Runs with PET-OMAD-S in UPET determine the share of In replaced by Sc at which InN (rock salt) has a Poisson's ratio of 0.219, within 0.004. Only the settings 0, 25, 50, 75 and 100 % are available for this search.

At 0 %, the first calculation gives 0.258. The first result, from a setting at the end of the range, lies above the target. The remaining settings all lie on one side, and the search picks 25 % from them. This run returns 0.254. The step went the right way and stopped short, so the run at 75 %, further along, follows and gives 0.219. This result is close enough to 0.219, and the search ends after three runs.